At which thickness of a film with (001) faces does the band gap of LiCl (rock salt) reach 6.30 eV, to within 0.01 eV? Calculations with PBE+D3 in SIESTA answer the question. The available runs cover 7.7, 10.3, 12.9 and 15.4 Å and nothing in between.

We start at 15.4 Å and obtain 6.39 eV. The search began at one boundary of the settings, where the value proved too high. Moving to the only side left, it tries 12.9 Å and finds 6.38 eV. The last step was in the right direction but too small. Pushing on to 10.3 Å gives 6.37 eV. The value moved toward the target without reaching it. Going further on, to 7.7 Å, gives 6.30 eV. The value meets the target of 6.30 eV within the tolerance. The search is complete after four runs.

The following table collects each run described so far, from first to last.

```
thickness (Å)  band gap (eV)
15.4                    6.39
12.9                    6.38
10.3                    6.37
7.7                     6.30
```